The target is a minimum direct gap of 3.794 eV, within 0.100 eV, among 11 crystals that contain tellurium. Calculations with r2SCANh in VASP were done for one candidate at a time. All structures had first been relaxed with PBEsol, and these relaxed structures were then used for the calculations.

The mean atomic mass was already available for all the candidates and is listed below.

\begin{tabular}{lrr}
\hline
candidate & structure & mean atomic mass (u) \\
\hline
Zn2Pb2TeSe2S & P3m1 & 108 \\
MgTe & wurtzite & 76 \\
HgCdTe2 & Cm & 142 \\
K5AgTe3 & P-62m & 76 \\
ScAuTeS & Pmm2 & 100 \\
Zn2Cd2TeSe2S & P3m1 & 84 \\
K2Te & antifluorite & 69 \\
ScCuTeS & Pmm2 & 67 \\
CaTeO3 & P2\_1/m & 43 \\
PbTeO3 & P2\_1/m & 77 \\
KLiTe & P4/nmm & 58 \\
\hline
\end{tabular}

In earlier results for crystals that contain tellurium, the mean atomic mass and the minimum direct gap mostly move in opposite directions, with a higher mean atomic mass going with a smaller minimum direct gap, and this guided the choice. For the first candidate, PbTeO3, the minimum direct gap is 3.191 eV. The value is below the target, so the next candidate has a lower mean atomic mass. This is ScCuTeS (67 u), which gives 0.482 eV. ScCuTeS gives a result further from the target, which goes against the rule of thumb and shows that the mean atomic mass is not all that counts. The search continues below. Since the result is too low, I moved to CaTeO3, whose mean atomic mass is lower at 43 u, and this gives 3.891 eV. This is within the tolerance, so this crystal is the one that was being looked for.